The task is to find, among 8 crystals of space group C2, a crystal whose transverse speed of sound is 2.563 km/s within 0.040 km/s. Each candidate is calculated in turn with SevenNet-0+D3(BJ), using SevenNet.

The table below gives the volume per atom of each candidate, taken from earlier calculations.

| candidate | volume per atom (Å³) |
|---|---|
| Al3Ga4As7 | 22.839 |
| Ga3AsP2O12 | 13.269 |
| Zn6Te5Se | 27.235 |
| ZnHg2Se3 | 24.620 |
| In4Cu3AgS8 | 21.652 |
| K2GePbO4 | 17.604 |
| LuScSi2O7 | 12.017 |
| Ga2In3Sb5 | 32.443 |

Among crystals of space group C2, a larger volume per atom has mostly gone with a lower transverse speed of sound in earlier results, and this guides which candidate to try.

For the first candidate, Ga2In3Sb5, we obtain a transverse speed of sound of 1.475 km/s. Too low, so a smaller volume per atom is wanted. We take ZnHg2Se3 (24.620 Å³), which yields 1.201 km/s. With ZnHg2Se3 the value has moved the wrong way, which shows that the volume per atom is not the only factor. We carry on with the search. To bring the value up, we move to Ga3AsP2O12, whose volume per atom of 13.269 Å³ is smaller. Its result is 2.594 km/s. This crystal is therefore the one we wanted, found after three runs.